Which biaxial strain in the (0001) plane gives SnPbSeS (R3m) a volume per atom of 26.353 Å³, allowing 0.040 Å³? The answer comes from calculations with PBEsol, run in VASP. Runs can only be done at -1.6, -0.8, 0, +0.8 and +1.6 %. Nothing in between is available.

The first run, at 0 %, gives 25.977 Å³. We know that stretching a crystal usually gives it more volume. With the value so far too low, the next setting to try is +0.8 %. It gives 26.166 Å³. Joining the last two results by a straight line gives about +1.59 % for the target. At +1.6 %, the nearest setting, the result is 26.348 Å³. That is close enough to the target of 26.353 Å³, so the search stops here after three runs.